To find the shear strain between [110] and [001] giving BaSrTi2O6 (P4/mmm) a mean nearest-neighbour distance of 2.139 Å (tolerance 0.001 Å), a series of rigid-ion Morse calculations was carried out in LAMMPS. Calculations are available only at 0, +2.25, +4.5 and +6.75 %.

The first run, at 0 %, gives 2.143 Å.
With the first result too high at an end of the range, only one side of the settings was left to try. Setting +2.25 % came next and yielded 2.139 Å.
This lies within the tolerance, so the search ends here.